The question is which of 9 crystals of space group P4mm has an elastic constant C33 of 244 GPa, within 2 GPa. The elastic constant C33 is calculated for one candidate at a time with MEAM in LAMMPS. The table below lists the volume per atom for each candidate, taken from earlier calculations.

```
candidate   volume per atom (Å³)
MnFeCo3Ni3                  11.2
Fe4CoNi3                    11.4
MnFeNi2                     11.6
Fe3Co3Ni4                   11.3
MnFe2Co                     11.6
Mn3Co3Ni4                   11.4
CrFeNi2                     11.5
Ti5Co11                     12.0
FeCoNi2                     11.2
```

In earlier results for crystals of space group P4mm, those with a larger volume per atom have mostly had a lower elastic constant C33, and this guides the choice here.

For the first candidate, Fe3Co3Ni4, the calculated elastic constant C33 is 304 GPa.

As the result lies above the target, the search continues with Ti5Co11, where the volume per atom is larger at 12.0 Å³, and obtains 213 GPa.

Being too low, this calls for a candidate with a volume per atom that is smaller. MnFeNi2, at 11.6 Å³, gives 220 GPa.

The result is too low, so a crystal whose volume per atom is smaller comes next. That is Fe4CoNi3 (11.4 Å³), which gives 244 GPa.

That matches the target of 244 GPa, and the search ends after four runs.